## A screen of crystals that contain lead by net spin moment per atom

The task is to find, among 14 crystals that contain lead, one with a net spin moment per atom of 0.67 μB, to within 0.02 μB. Each candidate is calculated separately with PBEsol in CP2K 2026.2. For each candidate, the density of states near the Fermi level is already known from previous calculations:

```
candidate   structure  DOS within 0.2 eV of the Fermi level (states/eV per atom)
VPbO4            Cmmm                                                       0.24
HfRuPb2O6      P4/mmm                                                       0.37
Ru3Pb2Se2        R-3m                                                       1.02
TiSnPbC          Pmm2                                                       0.59
ZnCoPb2S4      P4/mmm                                                       0.57
CdFeNiPb         P4mm                                                       0.81
VPb2BiO6       P4/mmm                                                       0.17
CdFeIrPb         P4mm                                                       0.82
MnAl2RePb2      P-4m2                                                       0.37
ZrRuPb2O6         R3m                                                       0.29
CdFePtPb         P4mm                                                       0.91
CoNi3GePb        P3m1                                                       0.81
TiCuPbH6        F-43m                                                       0.40
HfRuPb2O6        I4mm                                                       0.29
```

To choose among the candidates, we use what earlier results for crystals that contain lead show: a higher density of states near the Fermi level mostly comes with a larger net spin moment per atom.

1. First calculated is CoNi3GePb, and the result is 0.12 μB.
2. That is too low, so the next candidate has a higher density of states near the Fermi level: CdFePtPb, with 0.91 states/eV per atom. It gives 0.70 μB.
3. A linear estimate from the last two results places the target near a density of states near the Fermi level of 0.90 states/eV per atom. The closest remaining candidate is CdFeIrPb, at 0.82 states/eV per atom. It gives 0.67 μB.

That is within the tolerance of the target, and this crystal is the one we wanted.